Which pressure gives Ga2Au (antifluorite) a density of 9.942 g/cm³ within 0.050 g/cm³? Runs with PBEsol in the unnamed plane-wave code answer this. The available settings are limited to 0, 2.5, 5 and 10 GPa.

Run 1 at 10 GPa: 10.837 g/cm³. 5 GPa comes next, because the value is too high and pressure raises the density. It yields 10.425 g/cm³. A straight line through the last two runs reaches the target at about -0.9 GPa. The nearest available setting, 0 GPa, gives 9.915 g/cm³. The search is complete after three runs, as this result lies within tolerance.